Which of 9 crystals of space group Cmc2_1 has a minimum direct gap of 4.583 eV, within 0.100 eV? To answer this, the minimum direct gap was calculated for one candidate at a time with PBEsol in VASP.

For reference, the table below lists the formation energy of all candidates, taken from earlier calculations.

```
candidate  formation energy (eV/atom)
BaZnF4                          -3.13
Li2GeO3                         -2.05
AlGaInN3                        -0.69
Cs2Te3                          -0.75
Ge2As2O                         -0.37
YAl2N3                          -1.54
Na2FeO3                         -1.46
Li2SnO3                         -1.84
Ba2PbP2                         -0.77
```

Since, for crystals of space group Cmc2_1, a higher formation energy has mostly been found together with a smaller minimum direct gap, this trend served as a guide for the choice.

1. The first candidate is Na2FeO3, with a calculated minimum direct gap of 0.291 eV.
2. Since the value is below the target, the next choice is Li2GeO3, whose formation energy is lower at -2.05 eV/atom. The result is 3.763 eV.
3. Below target. Next is BaZnF4, chosen for its lower formation energy (-3.13 eV/atom), with the result 4.595 eV.

This crystal is therefore the one sought, and the search ends here.